Which of 8 films with (100) faces has an ionisation energy of 5.321 eV, within 0.090 eV? The ionisation energy is calculated for one candidate at a time. The calculations use PBEsol in the unnamed code.

For each candidate, the mean nearest-neighbour distance has already been calculated. The values are collected below.

| candidate | crystal structure | film | mean nearest-neighbour distance (Å) |
|---|---|---|---|
| BeAg2SnS4(100) | I-4 | 5.6 Å | 2.20 |
| YTaO4(100) | P2_1 | 10.2 Å | 2.00 |
| AgSbS(100) | Pnma | 6.2 Å | 2.43 |
| La5As4P(100) | Immm | 8.6 Å | 2.89 |
| PbSe2(100) | I4/mcm | 12.8 Å | 2.61 |
| Ca2PtO4(100) | Pbam | 8.6 Å | 2.08 |
| CsAg3S2(100) | C2/m | 7.3 Å | 2.58 |
| ZrTiO4(100) | Pmma | 9.7 Å | 1.94 |

Earlier results for films with (100) faces show a trend. Those with a larger mean nearest-neighbour distance mostly have a lower ionisation energy. This guides the choice.

The search begins with ZrTiO4(100). The ionisation energy is 6.453 eV.

The value is too high. The next crystal, BeAg2SnS4(100), has a larger mean nearest-neighbour distance: 2.20 Å. It gives 5.557 eV.

That is too high. So the next crystal should have a larger mean nearest-neighbour distance. The choice is AgSbS(100), with a mean nearest-neighbour distance of 2.43 Å. It gives 4.792 eV.

In all, three runs were made. None of them gave the wanted crystal. By the rule that guided the search, its mean nearest-neighbour distance should be between 2.20 Å and 2.43 Å. No untried candidate has a mean nearest-neighbour distance in that range. The closest value, 5.557 eV, was found for BeAg2SnS4(100).